Target for Si3Sn (P3m1): density of 3.63 g/cm³, tolerance 0.01 g/cm³. The setting varied is biaxial strain in the (0001) plane. Calculations use r2SCAN in VASP 6.6.1. The grid of settings is fixed at -1.6, -0.8, 0, +0.8 and +1.6 %, so every run has to use one of these.

At 0 % the result is 3.58 g/cm³.

As stretching a crystal usually lowers its density, a value that is too low calls for a step toward -0.8 %. That run gives 3.63 g/cm³. Close enough to the target of 3.63 g/cm³. Search finished.